A target mean nearest-neighbour distance among crystals of two elements

Which of 10 crystals of two elements has a mean nearest-neighbour distance of 2.539 Å, within 0.030 Å? The mean nearest-neighbour distance is calculated for one candidate at a time, with LDA in CP2K. The mean atomic mass of each candidate is already known. It is listed below.

```
candidate     structure  mean atomic mass (u)
SnF4             I4/mmm                  38.9
TiN            P6_3/mmc                  30.9
SiC             WC type                  20.0
TiSi2          fluorite                  34.7
AlCd               R-3m                  69.7
Mo4Se3             R-3m                  88.7
Sn2C       antifluorite                  83.1
GeO2              P2_13                  34.9
TiTe2         CdI2 type                 101.0
HgSe           P6_3/mmc                 139.8
```

Earlier results for crystals of two elements show that those with a higher mean atomic mass mostly have a larger mean nearest-neighbour distance. This trend guided the choice of candidates.

1. The search starts with Sn2C. The result is 2.687 Å.
2. This exceeds the target. AlCd is chosen next, since its mean atomic mass of 69.7 u is lower. The result is 2.930 Å.
3. AlCd does not follow the rule of thumb. Its result lies further from the target. Other factors besides the mean atomic mass play a part. The search continues. As the value is above the target, TiSi2 is chosen next for its lower mean atomic mass of 34.7 u. It yields 2.529 Å.

The crystal meets the condition. The search took three runs.